### Matching a target elastic constant C44 among elemental crystals

Candidates from a set of 13 elemental crystals are calculated one at a time with r2SCAN in VASP, until one shows an elastic constant C44 of 82.0 GPa within 6.0 GPa.

The following table gives the mean nearest-neighbour distance of each candidate as obtained in earlier calculations.

| candidate | structure | mean nearest-neighbour distance (Å) |
|---|---|---|
| Cd | I4/mmm | 2.921 |
| S | Pm-3m | 2.568 |
| Pm | fcc | 3.655 |
| As | bcc | 2.896 |
| Co | bcc | 2.424 |
| Te | P3_121 | 2.834 |
| Re | hcp | 2.742 |
| Y | fcc | 3.607 |
| Tl | bcc | 3.390 |
| Si | Pm-3m | 2.522 |
| Ni | hcp | 2.443 |
| Ni | bcc | 2.396 |
| Co | hcp | 2.461 |

The choice follows a trend from earlier results for elemental crystals: those with a larger mean nearest-neighbour distance mostly show a lower elastic constant C44. Starting with Cd, we find an elastic constant C44 of 28.8 GPa. Being below the target, this points to a crystal with a smaller mean nearest-neighbour distance, and Si, at 2.522 Å, yields 16.4 GPa. Contrary to the rule of thumb, Si lands further from the target, which shows that mean nearest-neighbour distance is not all that counts. The search goes on. To bring the value up, we select Ni (bcc), whose mean nearest-neighbour distance of 2.396 Å is smaller, and obtain 172.7 GPa. The last two results place the target at a mean nearest-neighbour distance of about 2.469 Å on a straight line. Nearest among the remaining crystals is Co (hcp) (2.461 Å), which gave 85.6 GPa. With this result, the search finds the crystal that matches the target of 82.0 GPa.